## Finding the biaxial strain in the (100) plane that gives Ca3Zr3Sn2C2 (P-4m2) the wanted strain normal to the plane

We look for the biaxial strain in the (100) plane at which Ca3Zr3Sn2C2 (P-4m2) has a strain normal to the plane of 0.231 %, within 0.040 %, and run PBE calculations in CP2K to find it. Only -1, -0.5, +0.5 and +1 % are available as settings for the runs.

The first run, at +1 %, gives -0.427 %. With the value too low, we turn to +0.5 %, because a crystal that is stretched in a plane usually gets thinner across it. This run gives -0.214 %. A straight line through the last two runs reaches the target at about -0.54 %. The nearest available setting is -0.5 %, which gives 0.220 %. The run at -0.5 % gives 0.220 % and so meets the target of 0.231 %.